### Adjusting biaxial strain in the (0001) plane to reach a specified in-plane stress in NaMo6Se8 (R-3)

For NaMo6Se8 (R-3), the biaxial strain in the (0001) plane is varied until the in-plane stress comes to 1.3 GPa, within 0.1 GPa. The calculations use PET-MAD-S 1.6 in UPET. Only the settings -2.4, -1.2, +1.2 and +2.4 % are available for runs.

At +1.2 %, the result is 0.7 GPa. Value too low. The correction follows from the fact that more stretching needs more tensile stress, so +2.4 % is run next and gives 1.3 GPa. That meets the target of 1.3 GPa. Search complete.